Which of the crystals that contain zinc reaches the wanted effective hole mass

Which of 9 crystals that contain zinc has an effective hole mass of 0.354 mₑ, within 0.080 mₑ? The effective hole mass is calculated with PBE in FLEUR, one candidate at a time. Before these calculations, the structures had been relaxed with LDA. The table below gives the band gap of every candidate, taken from earlier calculations.

```
candidate  structure  band gap (eV)
Zn4WO7         F-43m           2.70
Zn3Te2Se        P3m1           0.79
Mg5ZnO6        P-3m1           3.79
Mg4ZnO5         Immm           3.56
ZnCdHgTe3       Imm2           0.40
Ca5ZnO6        P-3m1           3.62
MgZnGe2O6         R3           3.27
Mg2ZnO3        P-3m1           3.40
CdZnS2         P-4m2           1.60
```

The search relies on a trend seen in earlier results for crystals that contain zinc. Those with a larger band gap mostly have a larger effective hole mass.

The first calculation, for Mg4ZnO5, gives 2.118 mₑ.

Since the value is too high, Zn3Te2Se is chosen next for its smaller band gap, 0.79 eV. It gives 0.209 mₑ.

The result is below the target. A crystal with a larger band gap is next, CdZnS2 at 1.60 eV, and it gives 0.341 mₑ.

This crystal meets the target, which ends the search after three runs.